Adjustment of biaxial strain in the (0001) plane to set the volume per atom of BaZrNi10 (P6/mmm)

This section determines, by PBE calculations in VASP 6.6.1, the biaxial strain in the (0001) plane that brings the volume per atom of BaZrNi10 (P6/mmm) to 14.14 Å³ within 0.04 Å³. Runs can be performed at -2, -1, 0, +1 and +2 %, and at no other setting.

Run 1: at 0 %, result 13.99 Å³. Present result: too low. Relevant relation: stretching a crystal usually gives it more volume. Next setting: +1 %. Result at +1 %: 14.17 Å³.

At +1 %, with 14.17 Å³, the target of 14.14 Å³ is met after two runs. An interpolation between the runs puts the setting that gives exactly 14.14 Å³ near +0.83 %.